The target was a density of 2.63 g/cm³, within 0.10 g/cm³, and the candidates were 11 crystals of space group P1. I calculated them one at a time with MACE-MPA-0+D3(BJ) in MACE. The table below gives the known mean atomic mass of each candidate.

```
candidate       mean atomic mass (u)
Al5InAs2P4                     43.62
Y2AlGa2InN6                    45.26
Al3Ga2InAs4P2                  58.07
NaCa2LiSi2H2O8                 18.52
ZrSi3Ge2O12                    28.48
Mg3ZnSi4P8                     31.15
TiVP4O14                       22.33
Be4I5Br3                       75.86
Al4In2WO12                     37.55
Be2SiGeAs3P                    46.81
Na2CaZrO4                      30.16
```

In earlier results for crystals of space group P1, the density was mostly higher when the mean atomic mass was higher, which I used to pick the next candidate.

My first pick was Na2CaZrO4, with a result of 3.85 g/cm³.

Since the value was too high, I went for NaCa2LiSi2H2O8, with a lower mean atomic mass of 18.52 u. It came out at 2.72 g/cm³.

Since that was close enough to 2.63 g/cm³, this crystal was the one sought.